**Picking one of the films that contain mercury by its band gap**

The search runs over 12 films that contain mercury. The target band gap is 1.44 eV, within 0.05 eV. One candidate at a time gets an LDA calculation in SIESTA.

Earlier calculations already give the mean nearest-neighbour distance for each candidate. The table shows them.

| candidate | crystal structure | film | mean nearest-neighbour distance (Å) |
|---|---|---|---|
| Hg3TeS2(110) | – | 7 Å, S at the surface | 2.6223 |
| Zn3Hg2F10(001) | – | 8 Å, Hg at the surface | 1.9983 |
| CdHgS2(11-20) | R3m | 4.1 Å | 2.4392 |
| HgSe(110) | zinc blende | 4.3 Å | 2.5719 |
| ZnHgTeSe(11-20) | P3m1 | 8.5 Å | 2.5256 |
| HgTe(110) | – | 7 Å, Te at the surface | 2.7799 |
| CdHgSeS(11-20) | R3m | 4.2 Å | 2.4883 |
| ZnHgPd2(101) | – | 9 Å, Hg at the surface | 2.5620 |
| Hg3TeSe2(110) | – | 7 Å, Se at the surface | 2.6867 |
| ZnHg2Te2Se(100) | Imm2 | 4.4 Å | 2.5870 |
| Hg2AsI(11-20) | R3m | 8.9 Å | 2.6315 |
| Zn2CdHg3Te6(010) | Cm | 13.4 Å | 2.6701 |

For films that contain mercury, a larger mean nearest-neighbour distance mostly goes with a smaller band gap. That is what earlier results show. So it guides which candidate we pick. The search begins with CdHgS2(11-20). Its band gap is 1.85 eV. The result is too high, so the next mean nearest-neighbour distance should be larger. ZnHgPd2(101) has 2.5620 Å. It gives 0.00 eV. Use the last two results for a linear estimate. It gives a mean nearest-neighbour distance near 2.4664 Å. The best match left is CdHgSeS(11-20), at 2.4883 Å, which gives 1.75 eV. A linear estimate from the last two points says the mean nearest-neighbour distance should be about 2.5014 Å. The closest remaining candidate is ZnHgTeSe(11-20), with 2.5256 Å. Its result is 1.47 eV. This meets 1.44 eV within the tolerance. So the search has found its crystal.